Question: at which pressure does the mean nearest-neighbour distance of Ti3NbSi2Ge2 (Pmmm) reach 2.554 Å, within 0.003 Å? Answered by calculations with r2SCAN+rVV10 in VASP. Given: calculations can be carried out at 0, 4, 8 and 16 GPa and at no intermediate or further setting.

First result, at 0 GPa, is 2.604 Å.

It is known that pressure usually brings the atoms closer together. With the value too high, the search moves to 4 GPa, which gives 2.588 Å.

The linear estimate is about 12.5 GPa, and the nearest setting available is 16 GPa. It gives 2.552 Å.

The result lies within the tolerance around the target 2.554 Å. The search stops after three runs.